Matching a target minimum optical phonon frequency within crystals that contain aluminium

We search among 9 crystals that contain aluminium for a crystal with a minimum optical phonon frequency of 41 cm⁻¹, within 3 cm⁻¹. We calculate the minimum optical phonon frequency for one candidate at a time with PET-MAD-S 1.6 in UPET. Earlier calculations give the following values of bulk modulus for the candidates.

| candidate | bulk modulus (GPa) |
|---|---|
| Al2CuAgS4 (I-4) | 73.62 |
| MgAl7 (R-3m) | 76.84 |
| AlGa2P3 (I-4m2) | 78.80 |
| Al3As2P (I-4m2) | 70.92 |
| AlIn4P5 (R3m) | 67.37 |
| Al6As5P (Cm) | 69.61 |
| Al2In4Sb5P (P3m1) | 48.04 |
| Sc5AlN6 (P31m) | 157.16 |
| Sc3AlInN5 (R3m) | 209.27 |

For crystals that contain aluminium, a higher bulk modulus mostly goes with a higher minimum optical phonon frequency in earlier results. We use this trend to choose the next candidate.

1. For Al3As2P, the first candidate, the calculation gives 97 cm⁻¹.
2. A lower bulk modulus should lower the result, so we calculate Al2In4Sb5P, with 48.04 GPa, and find 24 cm⁻¹.
3. A linear estimate from the last two results places the target near a bulk modulus of 53.37 GPa. The nearest remaining candidate, AlIn4P5 with 67.37 GPa, yields 40 cm⁻¹.

This makes it the crystal sought, and the search stops here.